## Search among films that contain aluminium for a specified electron affinity

To find which of 12 films that contain aluminium reaches an electron affinity of 2.9 eV (within 0.1 eV), candidates were run one by one with PBE+D4 in CP2K. Prior to the calculations, each structure was relaxed with PBE. Earlier calculations give the band gap for every candidate, as listed below.

```json
[
  {"candidate": "Al4SbAsP2(010)", "crystal structure": "Cm", "film": "8.1 Å", "band gap (eV)": 1.15},
  {"candidate": "AlN(10-10)", "crystal structure": "wurtzite", "film": "10.8 Å", "band gap (eV)": 2.69},
  {"candidate": "Al3AsN2(100)", "crystal structure": "–", "film": "10 Å, As at the surface", "band gap (eV)": 1.33},
  {"candidate": "Al4SbAs2P(11-20)", "crystal structure": "–", "film": "8 Å, Sb at the surface", "band gap (eV)": 0.98},
  {"candidate": "AlGaPN(11-20)", "crystal structure": "R3m", "film": "3.5 Å", "band gap (eV)": 0.74},
  {"candidate": "Al5As3P2(11-20)", "crystal structure": "R3m", "film": "8.0 Å", "band gap (eV)": 1.27},
  {"candidate": "AlAs(110)", "crystal structure": "zinc blende", "film": "22.3 Å", "band gap (eV)": 1.00},
  {"candidate": "Al8BiSbAs4P2(11-20)", "crystal structure": "–", "film": "8 Å, Bi at the surface", "band gap (eV)": 0.93},
  {"candidate": "AlHO2(110)", "crystal structure": "Pnma", "film": "4.1 Å", "band gap (eV)": 3.96},
  {"candidate": "Al4InAs2P3(010)", "crystal structure": "Cm", "film": "6.0 Å", "band gap (eV)": 0.46},
  {"candidate": "AlGaO3(001)", "crystal structure": "C2/m", "film": "11.2 Å", "band gap (eV)": 1.30},
  {"candidate": "Al2O3(10-11)", "crystal structure": "R-3c", "film": "4.0 Å", "band gap (eV)": 3.35}
]
```

For films that contain aluminium, earlier results link a larger band gap to a smaller electron affinity in most cases. The choice of candidates follows that trend.

Starting with Al5As3P2(11-20) gives an electron affinity of 4.2 eV.

That is too high, so a crystal with a larger band gap is next: AlN(10-10), with a band gap of 2.69 eV. It gives 2.9 eV.

The crystal meets the requirement, so no further candidates are checked. Total: two runs.